### Screening crystals of space group I-4m2 for a chosen c-axis lattice thermal conductivity at 300 K

This search covers 16 crystals of space group I-4m2. The target is a c-axis lattice thermal conductivity at 300 K of 37.00 W/(m K), within 2.00 W/(m K), and each candidate gets its own PET-OMAD-S run in UPET 0.3.1.

The table lists the transverse speed of sound of each candidate from earlier calculations.

| candidate | transverse speed of sound (km/s) |
|---|---|
| AlGa2P3 | 3.52 |
| ScAl2N3 | 4.61 |
| AlGa2Sb3 | 2.31 |
| Al3As2N | 3.49 |
| KLiCdTe2 | 1.30 |
| Al2InSbAs2 | 2.51 |
| AlIn2P3 | 2.87 |
| Mg2Zn2CdTe5 | 1.78 |
| Zn2CdS3 | 2.45 |
| Mg2Zn2CdS5 | 2.52 |
| AlIn2As3 | 2.33 |
| Si4GeSn | 3.16 |
| Al2InAs3 | 2.61 |
| Al2InN3 | 4.14 |
| In2BP3 | 2.84 |
| B3PN2 | 8.36 |

We use a trend from earlier results for crystals of space group I-4m2: where the transverse speed of sound is higher, the c-axis lattice thermal conductivity at 300 K is mostly higher.

For AlIn2As3, the first candidate, the c-axis lattice thermal conductivity at 300 K is 9.75 W/(m K). That falls short. A higher transverse speed of sound should help, so we take AlGa2P3 with 3.52 km/s. It yields 36.31 W/(m K). That is the crystal we were after. The search ends.